# Searching crystals that contain tin for a target minimum direct gap

This page follows a search among 10 crystals that contain tin for a minimum direct gap of 1.5 eV, within 0.1 eV. Each candidate gets its own HSE06@PBE calculation in GPAW 26.7.0. The crystal structures used here are relaxed beforehand with PBE+D3(BJ).

We start from the mean atomic mass, already known for all candidates:

| candidate | structure | mean atomic mass (u) |
|---|---|---|
| ZrSnSe3S | P3m1 | 79.82 |
| Ca2CdSnCl8 | P4mm | 49.57 |
| SnSeS | P1 | 76.58 |
| Sn2Se3S | P-3m1 | 84.40 |
| HfSn2S6 | P-3m1 | 67.59 |
| ZrSnO4 | P-3m1 | 45.66 |
| ZnSn3O4 | I4mm | 60.69 |
| Mg2SnBr6 | C2/m | 71.86 |
| Sn3Se5S | P3m1 | 87.01 |
| SiSn3Se8 | P-3m1 | 84.67 |

For crystals that contain tin, earlier results link a higher mean atomic mass to a smaller minimum direct gap in most cases, and we pick candidates accordingly. For Ca2CdSnCl8, the first candidate, we get 3.5 eV. The result is too high. Next comes ZrSnSe3S, whose mean atomic mass is higher at 79.82 u, and it yields 1.8 eV. From the last two points, a straight line gave about 85.16 u for the mean atomic mass at the target. SiSn3Se8, with 84.67 u, was nearest among those left and gave 1.3 eV. Fitting a straight line to the last two results gives about 82.73 u for the mean atomic mass. The closest candidate left is Sn2Se3S (84.40 u), which yields 1.5 eV. This is the crystal we look for, and no further candidates are needed.